In this example we ask at which shear strain between [11-20] and [0001] the mean nearest-neighbour distance of Al5CuAg4 (P-6m2) reaches 2.7027 Å, within 0.0020 Å. We answer the question with calculations using PBEsol in VASP 6.6.1. The calculations can be carried out only at the following settings: 0, +1.12, +2.25 and +3.38 %.

A first calculation is made at +3.38 %. The result is 2.6687 Å. With the first run at an end of the range and its result too low, the remaining candidates lie on one side. +2.25 % is run next and gives 2.6798 Å. A linear estimate from the last two runs places the target near −0.1 %. The closest setting we can use is 0 %, and there the result is 2.7034 Å. The result meets the target of 2.7027 Å within the tolerance, and no further runs are needed.